We go through 10 films with (110) faces one at a time, computing the surface energy with PBEsol in VASP, until one lands within 0.07 J/m² of 2.13 J/m².

Earlier calculations supply the mean nearest-neighbour distance of the candidates. They appear in the following table.

```
candidate      crystal structure    film  mean nearest-neighbour distance (Å)
In(110)                      bcc  15.7 Å                               3.2236
Na3Bi(110)                 Fm-3m  16.1 Å                               3.1984
HgSe(110)            zinc blende   6.5 Å                               2.6104
CdCoIrSi(110)               P4mm   6.0 Å                               2.4520
Zr2CuPt(110)              P4/mmm   7.0 Å                               2.7652
Mg4ZnO5(110)                I4/m  18.9 Å                               2.0556
Ni3Pd(110)                  Pmmm   4.1 Å                               2.4292
EuS(110)               rock salt   4.0 Å                               2.7153
HfC(110)             zinc blende   3.5 Å                               2.0518
NaCl(110)              rock salt   4.0 Å                               2.6354
```

Earlier results for films with (110) faces show that those with a larger mean nearest-neighbour distance mostly have a lower surface energy. This guides the choice of candidates.

We start with CdCoIrSi(110) and get 1.87 J/m².

That is too low, so we move to a crystal with a smaller mean nearest-neighbour distance: Ni3Pd(110), at 2.4292 Å. It gives 1.99 J/m².

Too low. We pick Mg4ZnO5(110) with a smaller mean nearest-neighbour distance of 2.0556 Å and obtain 1.72 J/m².

This does not fit the rule of thumb: Mg4ZnO5(110) lands further from the target. Other things besides the mean nearest-neighbour distance matter, so we keep searching. We need a higher value and turn to HfC(110), with a smaller mean nearest-neighbour distance of 2.0518 Å. It returns 2.10 J/m².

This crystal is the one the search looks for, so it stops here.